Target: a band gap of 0.46 eV, within 0.10 eV. The candidates are 13 crystals that contain nitrogen. We run PBEsol calculations in SIESTA 5.4.2, one crystal after another. The geometries come from an earlier relaxation with PBE. Known values of mean atomic mass for the candidates:

<table>
<tr><th>candidate</th><th>structure</th><th>mean atomic mass (u)</th></tr>
<tr><td>Ge2N2O</td><td>Cmc2_1</td><td>37.9</td></tr>
<tr><td>Y4Ga3BN8</td><td>Pm</td><td>43.0</td></tr>
<tr><td>ZrSi5N8</td><td>I-4</td><td>24.6</td></tr>
<tr><td>Hf2Ti3N5</td><td>R-3m</td><td>57.1</td></tr>
<tr><td>Si2GeSn3N8</td><td>Pm</td><td>42.6</td></tr>
<tr><td>HfWN2</td><td>P3m1</td><td>97.6</td></tr>
<tr><td>Hf2TiCN2</td><td>P3m1</td><td>74.1</td></tr>
<tr><td>Ta6CN2</td><td>P312</td><td>125.1</td></tr>
<tr><td>TaW2CN2</td><td>Amm2</td><td>98.1</td></tr>
<tr><td>GaN</td><td>zinc blende</td><td>41.9</td></tr>
<tr><td>Sc3GaInN5</td><td>R3m</td><td>38.9</td></tr>
<tr><td>Mn3Fe3Sn2N2</td><td>P-4m2</td><td>59.8</td></tr>
<tr><td>ScAl2InN4</td><td>R3m</td><td>33.7</td></tr>
</table>

We pick candidates using earlier results for crystals that contain nitrogen. In that group, a higher mean atomic mass mostly means a smaller band gap. First up is HfWN2, with a band gap of 0.00 eV. This is too low. So we pick a crystal with a lower mean atomic mass: Hf2TiCN2, at 74.1 u. It gives 0.00 eV. The value falls short. Mn3Fe3Sn2N2 has a lower mean atomic mass, namely 59.8 u. We calculate it and get 0.00 eV. Since the value is too low, we look for a lower mean atomic mass. Y4Ga3BN8 has 43.0 u. It gives 0.49 eV. This crystal meets the target of 0.46 eV within the tolerance. We stop here, after four runs.